Exercise: which of 11 crystals that contain aluminium has a minimum direct gap of 2.18 eV, within 0.10 eV? The minimum direct gap is calculated one candidate at a time with LAK in VASP 6.6.1. Structural relaxation was carried out separately, with LDA, prior to these calculations. The table lists the known mean atomic mass of every candidate.

```
candidate   structure  mean atomic mass (u)
GaAl3As4          R3m                    56
ScAlN2           R-3m                    25
AlInO3            R3c                    38
ScAlInN3         C2/m                    38
LaAlO3           R-3c                    43
AlGa2InAs4         Cm                    73
GaAlN2           P3m1                    31
Al3In3Sb5P       P3m1                    89
AlIn3O6            R3                    47
AlBAs2            R3m                    47
Y3AlN4           R-3m                    44
```

The choice is guided by a trend seen in earlier results for crystals that contain aluminium: a higher mean atomic mass mostly comes with a smaller minimum direct gap.

For ScAlInN3, the first candidate, the calculation gives 3.36 eV.

The value exceeds the target, so the choice moves to a higher mean atomic mass. GaAl3As4 (56 u) gives 2.20 eV.

The search therefore ends with this crystal.